The task is to pick out, from 15 crystals that contain yttrium, a crystal whose band gap is 2.92 eV within 0.20 eV. Each candidate is calculated in turn with r2SCAN+rVV10, using VASP 6.6.1. Before these calculations, the structures had been relaxed with PBEsol. Here are the candidates with their mean atomic masses, which are known in advance:

```
candidate,structure,mean atomic mass (u)
YNbO4,P-42_1m,41.0
Y3In2N5,R-3m,56.6
Y2Tl2S3O,Pm,87.3
Y4Mg2GeSb3,Amm2,84.2
LuYMg,C2,96.1
LuYSc2O6,P3m1,45.0
YTaO4,C2/c,55.6
LaYTi2O6,P4/mmm,42.0
YBi2,Cmce,169.0
YAuGe,P6_3mc,119.5
Y2ScInN4,R3m,49.2
Y2Mg,R32,67.4
Y3Sb2P,Immm,90.2
Y2ScGaN4,R3m,43.6
YSc2In2N5,P-1,47.8
```

The choice was guided by earlier results for crystals that contain yttrium, where those with a higher mean atomic mass mostly had a smaller band gap. The first calculation, for Y2ScGaN4, gave 0.95 eV. That is too low, so the next candidate has a lower mean atomic mass: YNbO4, with 41.0 u. It gave 2.90 eV. Since that is close enough to 2.92 eV, this crystal is the one the search was meant to find, and the search ends after two runs.